In this example we ask at which thickness of a film with (10-10) faces the band gap of BP (wurtzite) reaches 0.545 eV, within 0.010 eV. We answer the question with calculations using RPBE in SIESTA. The crystal structures used here had previously been relaxed with PBE. It should be kept in mind that runs are possible at 8.3, 11.1, 13.9 and 16.6 Å and at no other settings.

We begin at 13.9 Å and obtain 0.591 eV. Because the value is too high and one run gives no sense of direction, we make a second run, at 11.1 Å. This gives 0.655 eV.

The last step went the wrong way, so we turn to the other side and try 16.6 Å. This gives 0.550 eV. The result meets the target of 0.545 eV within the tolerance, and no further runs are needed.